This section describes a search among 8 films with (111) faces that contain zinc for a density of states near the Fermi level of 0.415 states/eV per atom, allowing 0.020 states/eV per atom. Candidates are calculated one at a time with PBEsol in GPAW 26.7.0.

For each candidate, the mean nearest-neighbour distance is already known from earlier calculations, and we list it below.

```
candidate       crystal structure                     film  mean nearest-neighbour distance (Å)
Li4Zn3Cd(111)                   –  14 Å, Cd at the surface                                 2.61
TiZn3(111)             Cu3Au type                   17.8 Å                                 2.68
Nb9Zn2Sn(111)                   –   7 Å, Zn at the surface                                 2.83
LiZn(111)                       –  14 Å, Zn at the surface                                 2.57
Li4Zn3Ga(111)                   –  14 Å, Ga at the surface                                 2.58
Li4Zn3Al(111)                   –  14 Å, Al at the surface                                 2.59
Zn2Ga4Au3(111)                  –  10 Å, Zn at the surface                                 2.58
Li2ZnCd(111)                    –   8 Å, Zn at the surface                                 2.71
```

Earlier results for films with (111) faces that contain zinc show that those with a larger mean nearest-neighbour distance mostly have a higher density of states near the Fermi level. We use this to guide the choice among the candidates.

The search opens with Li4Zn3Ga(111), which gives 0.309 states/eV per atom.

Too low. Following the rule of thumb, we move to a larger mean nearest-neighbour distance and calculate Li4Zn3Cd(111) (2.61 Å), which gives 0.425 states/eV per atom.

This is close enough to the target of 0.415 states/eV per atom, so this is the crystal we set out to find.